The question is which of 17 crystals of two elements has a minimum direct gap of 5.386 eV, within 0.200 eV. We calculate the minimum direct gap with rSCAN in VASP 6.6.1, one candidate at a time. The structures weren't relaxed again. They had been relaxed with PBEsol before.

The table gives the mean atomic mass for each candidate, which we have already.

```
candidate	mean atomic mass (u)
GeO2 (P3_121)	35
SiSn (P6_3/mmc)	73
SiGe (P3m1)	50
AlAs (wurtzite)	51
HfO2 (P4_2/nmc)	70
Nb2O5 (C2/m)	38
Bi2O3 (P2_1/c)	93
SiGe (Pmma)	50
Sb3N5 (Cmcm)	54
SnO2 (fluorite)	50
YCl3 (P6_3/m)	49
TiO2 (Pbca)	27
Ge3N4 (I-43d)	39
Si3N4 (P31c)	20
MgS (wurtzite)	28
SiO2 (Imma)	20
SiC (R3m)	20
```

For crystals of two elements, the mean atomic mass and the minimum direct gap have mostly moved in opposite directions in earlier results: a higher mean atomic mass, a smaller minimum direct gap. That tells us where to look next.

First we calculate Sb3N5. The result is 0.762 eV. The result is below the target, so we pick a crystal with a lower mean atomic mass, namely Si3N4 at 20 u, and get 5.332 eV. That is within the tolerance, so this crystal is the one we were looking for, found after two runs.